## Target density of states near the Fermi level for IrMo (Pmma): a search over share of Ir replaced by Co

The question addressed is which share of Ir replaced by Co gives IrMo (Pmma) a density of states near the Fermi level of 0.980 states/eV per atom to within 0.010 states/eV per atom. The answer comes from a series of PBEsol calculations in VASP. Calculations are limited to a fixed set of settings, namely 0, 37.5, 62.5, 75 and 100 %.

A first calculation at 62.5 % yields 0.897 states/eV per atom.

The value lies below the target. Since one run alone does not reveal the direction, a second run is made at 0 %, which gives 0.697 states/eV per atom.

A straight line through the last two runs reaches the target at about 88 %. The nearest available setting is 100 %, which gives 0.984 states/eV per atom.

This meets the target within the allowed tolerance, and the search ends with three runs in total.